Selection by Fermi velocity within a set of crystals that contain titanium

Which of the 10 crystals that contain titanium has a Fermi velocity of 3.90 ×10⁵ m/s, within 0.20 ×10⁵ m/s? To answer this, candidates were calculated one after another with r2SCAN+D3(BJ) in the unnamed plane-wave code.

Earlier calculations provide the volume per atom of each candidate. These are collected in the following table.

| candidate | structure | volume per atom (Å³) |
|---|---|---|
| TiNbPC | P4/mmm | 13.1 |
| TiNb | Cmmm | 17.1 |
| Ti2CuRu | P4mm | 14.1 |
| TiAlCu2 | Heusler | 13.1 |
| TiSe2 | R-3m | 22.5 |
| TiSi2 | Immm | 13.6 |
| TiCu | P4/nmm | 13.8 |
| TiNbCN | P4/mmm | 10.3 |
| Ti2CuRu | P4/mmm | 14.1 |
| HfTiSi | R3m | 18.7 |

Earlier data for crystals that contain titanium suggest that the volume per atom and the Fermi velocity vary in opposite directions: where the volume per atom is larger, the Fermi velocity is mostly lower. The choice of candidates followed this pattern.

The first candidate, TiSi2, gave a Fermi velocity of 6.86 ×10⁵ m/s.

With the result above the target, the search moved to HfTiSi, whose volume per atom is larger at 18.7 Å³, and obtained 2.64 ×10⁵ m/s.

Joining the last two results by a straight line gives a volume per atom of approximately 17.2 Å³ for the target. The candidate nearest to this, TiNb (17.1 Å³), returned 3.68 ×10⁵ m/s.

To raise the value, a candidate with a smaller volume per atom was selected. Ti2CuRu (P4mm), with 14.1 Å³, gave 2.87 ×10⁵ m/s.

The calculation for Ti2CuRu (P4mm) moved the result in the wrong direction, showing that other factors besides the volume per atom play a part. The search went on. Since the value was too low, TiCu was calculated next, its volume per atom of 13.8 Å³ being smaller. The result was 4.02 ×10⁵ m/s.

This crystal thus satisfies the target of 3.90 ×10⁵ m/s and concludes the search.